## Screening crystals that contain magnesium for minimum direct gap

The aim is a crystal among 11 crystals that contain magnesium whose minimum direct gap is 1.19 eV, within 0.08 eV. The minimum direct gap is obtained with PBE in GPAW 26.7.0 for one candidate after another. All calculations use crystal structures relaxed previously with r2SCAN. The table lists the known mean atomic mass of every candidate.

| candidate | structure | mean atomic mass (u) |
|---|---|---|
| Mg4TeSeS2 | Cm | 45.99 |
| Mg3Cd3SeS5 | P3m1 | 54.12 |
| MgZrCdGeO6 | R3 | 39.66 |
| BaCaMg4P4 | P2/m | 39.85 |
| Mg4Se3S | P-43m | 45.77 |
| Mg2Si | antifluorite | 25.56 |
| MgZn3O4 | I-42m | 35.56 |
| MgH4Cl2O2 | C2/m | 14.58 |
| MgZrO3 | P4mm | 32.71 |
| MgSb2O6 | P4_2/mnm | 40.42 |
| Mg2ZnCd3Te6 | C222 | 101.40 |

For crystals that contain magnesium, earlier results link the mean atomic mass to the minimum direct gap: where the mean atomic mass is higher, the minimum direct gap is mostly smaller. The choice of candidates follows this.

For Mg4Se3S, the first candidate, the minimum direct gap comes out as 2.77 eV. With the value too high, the next candidate is Mg3Cd3SeS5, with a higher mean atomic mass (54.12 u). It yields 1.61 eV. The result exceeds the target. Mg2ZnCd3Te6, whose mean atomic mass is higher at 101.40 u, follows and gives 1.25 eV. This crystal meets the target of 1.19 eV, so the search stops here.